Among 12 crystals that contain silicon, one is to be found whose minimum direct gap equals 6.26 eV within a tolerance of 0.20 eV. The candidates are calculated one after another, with r2SCAN in Quantum ESPRESSO 7.5. The geometries were taken from an earlier relaxation carried out with PBEsol. Below, each candidate is listed together with its known mean atomic mass.

```
candidate           mean atomic mass (u)
Ti3SiO8 (C2/m)                     24.97
Sc2ZnSiO6 (P2_1/c)                 27.94
OsSi (P2_13)                      109.16
SiC (P3m1)                         20.05
SiO2 (C222_1)                      20.03
SiO2 (P6_422)                      20.03
ZnSiO3 (Pnma)                      28.29
Sr2Si (Pnma)                       67.78
TiSiO4 (Cmmm)                      23.32
Si3N4 (P6_3/m)                     20.04
TiSiO4 (F-43m)                     23.32
SiO2 (Ima2)                        20.03
```

The selection is guided by earlier results for crystals that contain silicon, in which a higher mean atomic mass mostly accompanies a smaller minimum direct gap. The first candidate chosen is Ti3SiO8. Its minimum direct gap is calculated as 1.99 eV. As the result is too low, SiO2 (P6_422) is taken next, its mean atomic mass of 20.03 u being lower. The calculation gives 6.33 eV. This result is within the tolerance of the target, so the search among the crystals is complete.